For SrTiO3 (I4/mcm), I searched for the biaxial strain in the (001) plane that gives a strain normal to the plane of 0.520 %, within 0.100 %. The runs used PBEsol in VASP. I can only run it at -1.5, -0.75, +0.75 and +1.5 %.

I started at -1.5 %. That gives 1.111 %. The current value is too high. The relevant fact here is that a crystal that is stretched in a plane usually gets thinner across it. Following it, the next setting is -0.75 %. That run gives 0.541 %. This one is within the tolerance. The search is finished.